Here I look among 11 crystals of four elements for one with a minimum direct gap of 1.4 eV within 0.1 eV, calculating each candidate in turn with LDA in FLEUR. I took the crystal structures from earlier relaxations with PBEsol.

Known in advance is the mean atomic mass of each candidate, as follows.

```
candidate	structure	mean atomic mass (u)
Sr2HfTiO6	P4/mmm	50
Ba2ScTaO6	P4/mmm	60
Rb2CuBiCl6	Fm-3m	66
Cs2SnPbI6	P4/mmm	135
KLiNb2O6	R3	33
BaTi2SnO6	Fm-3m	45
RbTiCuN2	P-4m2	45
AlGaCu2O4	P-3m1	36
MgZnTeSe	R3m	74
SrCaZr2O6	P4/mmm	41
YGaInN3	P3m1	53
```

Earlier results for crystals of four elements show that those with a higher mean atomic mass mostly have a smaller minimum direct gap. I use this to choose the next candidate. The first candidate is Sr2HfTiO6. Its minimum direct gap is 2.0 eV. Too high. I move to a higher mean atomic mass and choose MgZnTeSe (74 u), which gives 1.4 eV. With this I have found the crystal for the target of 1.4 eV after two runs.